We want the strain along [100] under uniaxial stress at which CoPd3Pt4Si8 (Pm) has a volume per atom of 14.42 Å³, to within 0.01 Å³. To find it we run PBEsol in VASP 6.6.1 at several settings. Calculations can be done at 0, +1.2, +2.4 and +3.6 %, and at no other setting.

Starting point: 0 %, which gives 14.31 Å³. The current result is too low. It helps to recall that stretching a crystal usually gives it more volume. Following that, we moved to +2.4 %, with a result of 14.42 Å³. That is close enough to 14.42 Å³ to count, so the search ends after two runs.